The question is at which strain along [100] under uniaxial stress the band gap of Al3As2P (I-4m2) reaches 1.44 eV, within 0.01 eV. Calculations with PBE in the unnamed plane-wave code answer it. Each run must use one of the settings -2.25, -1.5, -0.75 and 0 %.

Starting at 0 % gives a value of 1.50 eV.

The first setting tried was the outermost one available. The value it produced was too high. Only one direction is left open. The next run uses −0.75 % and returns 1.44 eV. The tolerance is met. The search is complete after two runs.